This section searches 8 crystals that contain selenium for a band gap of 1.32 eV, within 0.05 eV. Each candidate is calculated in turn with r2SCAN+D3(BJ) in VASP. A prior relaxation with HSE06 provided the structures for these calculations.

The table below lists the known mean atomic mass of each candidate.

```
candidate	mean atomic mass (u)
Zn3Cd2Se4S (R3m)	77
CdAg2SiSe2S2 (C2)	72
Zn4AlGaAg2Se8 (Amm2)	75
Zn2AlAgSe4 (I-42m)	73
Zn3Hg2Se4S (R3m)	95
Zn2GaAgSe4 (I-42m)	78
Zn3Be2Se4S (R3m)	56
Mg2Zn3Se4S (R3m)	59
```

Within crystals that contain selenium, the band gap is mostly smaller where the mean atomic mass is higher. This rule from earlier results directs the search.

Candidate 1 is Zn3Hg2Se4S, with a band gap of 0.40 eV. The target is higher than this. A lower mean atomic mass is needed. Zn3Cd2Se4S, with 77 u, yields 1.30 eV. The tolerance is met. The search ends after two runs.